Among 17 crystals of three elements, we look for one with an effective electron mass of 0.503 mₑ, within 0.020 mₑ. The effective electron mass is calculated for one candidate at a time with PBEsol+D3 in SIESTA. The crystal structures used here had been relaxed beforehand with a different method, r2SCAN.

The table below gives the band gap for each candidate, taken from earlier calculations.

| candidate | structure | band gap (eV) |
|---|---|---|
| AlInO3 | R3c | 2.388 |
| MgZn3O4 | Pm | 1.252 |
| Zn2SeS | P3m1 | 1.686 |
| Si3GeO8 | C2 | 4.857 |
| Zn5HgTe6 | Cm | 0.919 |
| Sr3Si2P4 | C2/c | 0.895 |
| Zn2SeS | R3m | 1.579 |
| SiCO4 | I4_1md | 4.845 |
| AlIn3O6 | R3 | 1.681 |
| Al2SiO5 | P-1 | 5.635 |
| MgZn3O4 | Amm2 | 1.401 |
| Al2CdS4 | I-4 | 2.795 |
| Cd5Te4Se | I-4m2 | 0.569 |
| Ga2GeS | I-42d | 0.793 |
| SrPbO3 | P6_3mc | 1.308 |
| Ga2AsP | Pmn2_1 | 1.076 |
| MgZnO2 | Cm | 1.905 |

Previous results for crystals of three elements point to a pattern. Those with a larger band gap tend to have a larger effective electron mass, and this pattern steers the search.

The calculation for Si3GeO8, the first candidate, gives 0.684 mₑ.

To bring the value down toward the target, we take AlInO3, with a smaller band gap of 2.388 eV. Its result is 0.284 mₑ.

The result is below the target. Turning to a crystal with a larger band gap, we pick SiCO4 (4.845 eV) and get 0.513 mₑ.

The target of 0.503 mₑ has now been reached closely enough, and this crystal ends the search after three runs.